# TaVO4 (I-4m2): the biaxial strain in the (110) plane at which a target volume per atom is reached

This page records a search for the biaxial strain in the (110) plane that gives TaVO4 (I-4m2) a volume per atom of 12.08 Å³, within 0.02 Å³. All runs were made with LAK in VASP. Only the settings -3, -2, -1 and 0 % can be used for the runs.

A starting run at -1 % yields 12.33 Å³. It is known that stretching a crystal usually gives it more volume. With the current value too high, the search was therefore moved to -3 %, which gave 12.07 Å³. The result lies close enough to the target, and no further runs are needed. In total, two runs were made.